Share of N replaced by C as a control parameter for the distance to the site's neighbours of YIn3N4 (Pm-3m)

The share of N replaced by C at which the distance to the site's neighbours of YIn3N4 (Pm-3m) equals 2.3747 Å within 0.0008 Å is sought. Calculations are carried out with PBEsol in SIESTA. Calculations can be performed only at 0, 6.25, 12.5 and 25 %.

The search is started at 25 %, where 2.3863 Å is found.

The first run was made at the extreme setting of the range, and the value obtained there was too high. Only settings on one side remain, so 6.25 % is run next. It gives 2.3716 Å.

A linear estimate places the target at about 10.2 %. Since 12.5 % is the nearest setting available, the next run is made there, with a result of 2.3745 Å.

The target is thereby met within the tolerance, so no further runs are made.